Tuning the share of Sn replaced by Ge to reach a chosen Poisson's ratio in ScAuSn (half-Heusler)

Here is the question. At which share of Sn replaced by Ge does the Poisson's ratio of ScAuSn (half-Heusler) reach 0.2930, within 0.0010? We answer it with PBEsol calculations in the unnamed code. Nothing between the listed points is computed. The available settings are 0, 25, 50, 75 and 100 %.

The first run is at 50 %. It gives 0.3026.

Too high. With only one point, the direction is unclear. A second run at 0 % gives 0.2894.

Draw a straight line through the last two runs. It hits the target at about 14 %. The nearest setting we can use is 25 %, and it gives 0.2955.

The target 0.2930 lies between the results for 0 % and 25 %. These two are neighbours among the settings. Neither result is within the tolerance. The closest is 25 %, with 0.2955. A straight line between the two results reaches the target at about 15 %.